Which of 11 crystals that contain niobium has a density of states near the Fermi level of 0.804 states/eV per atom, within 0.040 states/eV per atom? The density of states near the Fermi level is calculated with PBEsol in VASP 6.6.1, one candidate at a time.

From earlier calculations, the mean nearest-neighbour distance is available for every candidate. These values are tabulated below.

| candidate | structure | mean nearest-neighbour distance (Å) |
|---|---|---|
| ZrNb | P2_1/m | 2.821 |
| Ba2NbRuO6 | P4/mmm | 2.148 |
| BaNb3O6 | R3m | 2.117 |
| NbPtSi2 | Pmmm | 2.651 |
| BaNbPt4 | F-43m | 2.845 |
| Nb5Ag3 | C2/m | 2.632 |
| NbCr | Cmmm | 2.592 |
| ZrNbN2 | P4/mmm | 2.232 |
| NbMnSi2 | P2_1 | 2.384 |
| Ca2NbSnO6 | Pmm2 | 2.073 |
| ZrNbCN | P3m1 | 2.238 |

The selection was guided by earlier results for crystals that contain niobium, according to which those with a larger mean nearest-neighbour distance mostly have a higher density of states near the Fermi level.

The first candidate is ZrNb. Its density of states near the Fermi level comes out as 1.454 states/eV per atom. The value exceeds the target. A smaller mean nearest-neighbour distance is chosen, that of NbMnSi2 (2.384 Å), giving 0.666 states/eV per atom. This is too low, so a crystal with a larger mean nearest-neighbour distance is taken next: Nb5Ag3, with 2.632 Å. It gives 0.850 states/eV per atom. The target corresponds, by a straight line through the two latest results, to a mean nearest-neighbour distance of about 2.570 Å. NbCr is closest at 2.592 Å. It gives 0.778 states/eV per atom. This result meets the target of 0.804 states/eV per atom, so the crystal sought has been found, after four runs.